### A search over crystals that contain tantalum for a given Young's modulus

We want to find, among 15 crystals that contain tantalum, one with a Young's modulus of 232 GPa, give or take 10 GPa. I calculate the Young's modulus with PET-MAD-S 1.6 in UPET 0.3.1 for one candidate after the other.

From earlier calculations, the formation energy of each candidate is already known. Here they are:

```
candidate     structure  formation energy (eV/atom)
TaN               P-62m                     -1.2987
TiTaMo2            P2/m                     -0.1026
Ta2W3MoN6          Amm2                     -0.5845
TaNb2V3N6          P31m                     -1.0060
TaMoN2             Pnnm                     -0.8379
TiTa2NbC4           R3m                     -0.8256
TiTaAl2            Amm2                     -0.3688
Ta2Nb3P5          P-6m2                     -1.0776
TaNbC2             C2/m                     -0.7208
Ti2TaNbSi8           Cm                     -0.4792
Hf4TaNb2C7           Cm                     -0.9702
TaNb5Sb6             Cm                     -0.1637
Ti4Ta2WMoSi8       Amm2                     -0.3296
Ta4As3P              C2                     -0.7184
Ta2Br              C2/m                      0.0443
```

In earlier results for crystals that contain tantalum, the ones with a higher formation energy were mostly the ones whose Young's modulus was lower, and that guided the order of the search. First came Ta2Br. Its Young's modulus came out at 161 GPa. The value is too low, so the next choice was TaNb5Sb6, whose formation energy is lower at -0.1637 eV/atom. It came out at 132 GPa. Here the rule of thumb failed: TaNb5Sb6 moved the result away from the target. Other things besides the formation energy play a part, and the search went on. Since the result is below the target, I moved to a lower formation energy and took Ti2TaNbSi8 (-0.4792 eV/atom), which gave 236 GPa. Since that is close enough to 232 GPa, this crystal is the one the search was meant to find, and the search ends after three runs.